At which biaxial strain in the (001) plane does the density of Ta3VO10 (Pm) reach 6.43 g/cm³, within 0.01 g/cm³? I answer this question with PBE calculations in VASP. For this question, I am limited to -1, 0, +1 and +2 %.

I start with a run at 0 % and obtain 6.51 g/cm³. My result is too high at this point. Since stretching a crystal usually lowers its density, the next setting should be +2 %. It gives 6.36 g/cm³. Fitting a straight line through the two latest runs, I estimate +1.1 %. At +1 %, the closest setting available, the value is 6.43 g/cm³. This is within the tolerance, so the search ends here.